## Finding the strain along [110] under uniaxial stress that gives GaAs (zinc blende) a chosen volume per atom

SevenNet-0 calculations in SevenNet are used to find the strain along [110] under uniaxial stress at which the volume per atom of GaAs (zinc blende) equals 23.78 Å³ to within 0.01 Å³. Runs are available at 0, +1, +2 and +3 % and at no other settings.

We begin at +3 % and obtain 24.07 Å³.
The value obtained so far is too high. Since stretching a crystal usually gives it more volume, the next run uses +1 %, which gives 23.88 Å³.
Fitting a straight line through the last two runs, we expect the target near -0.1 %. The closest setting available is 0 %, and there the result is 23.78 Å³.
That is within the tolerance, and the search stops here, after three runs in total.